# Picking a crystal by its density from among crystals that contain sulfur

Which of 10 crystals that contain sulfur has a density of 5.04 g/cm³, within 0.10 g/cm³? I calculated the density with PBE in VASP 6.6.1, one candidate at a time. For every candidate, the mean atomic mass is already known:

```
candidate           mean atomic mass (u)
Mg3HgSeS3 (P3m1)                   56.08
Cd3Se2S (P3m1)                     87.87
GaAuS2 (C2/m)                      82.70
Zn6SeS5 (P3m1)                     52.63
ZnS (R3m)                          48.72
AlInS3 (R-3c)                      47.60
Zn3CdTeSe2S (Pmm2)                 78.27
MgSnPb4Se5S (Pm)                  116.56
Mg2Zn5SeS6 (R3m)                   46.20
SrCuSO (Pmmm)                      49.81
```

For crystals that contain sulfur, earlier results show a clear tendency: a higher mean atomic mass mostly comes with a higher density. I let this guide the choice.

The search opens with Mg2Zn5SeS6, whose density turns out to be 3.58 g/cm³. That is too low, so next comes a crystal with a higher mean atomic mass: Zn3CdTeSe2S, with 78.27 u. It gives 5.08 g/cm³. So this is the crystal the search was meant to find.